Calculations with PBEsol, carried out in Quantum ESPRESSO, are used to find the strain along [001] under uniaxial stress at which WMo2 (Fmmm) has a mean nearest-neighbour distance of 2.711 Å, to within 0.001 Å. At settings other than 0, +1.5, +3 and +4.5 %, no runs could be done.

The calculation at +4.5 % serves as a starting point and gives 2.681 Å.

At the outermost setting the first result falls short of the target. The remaining candidates all lie on one side of it, so +3 % follows, with the result 2.693 Å.

Since the result moved toward the target without reaching it, the next run is made further on, at +1.5 %. It yields 2.705 Å.

The change was in the right direction but insufficient, so the setting is moved further to 0 %. This gives 2.711 Å.

The result therefore agrees with the target of 2.711 Å within the tolerance, and no further run is needed.